The question is at which biaxial strain in the (001) plane the mean nearest-neighbour distance of Li2TaNbO6 (I4mm) equals 1.944 Å, to within 0.001 Å. It is answered by PET-OMat-S+D3(BJ) calculations carried out in UPET 0.3.1. Runs are available only at the following settings: -0.75, 0, +0.75 and +1.5 %.

First run: setting 0 %, result 1.940 Å.

The current result is too low. It is known that stretching a crystal usually moves its atoms apart. Accordingly, +0.75 % is chosen next. Result: 1.944 Å.

The tolerance is met. No further runs are made.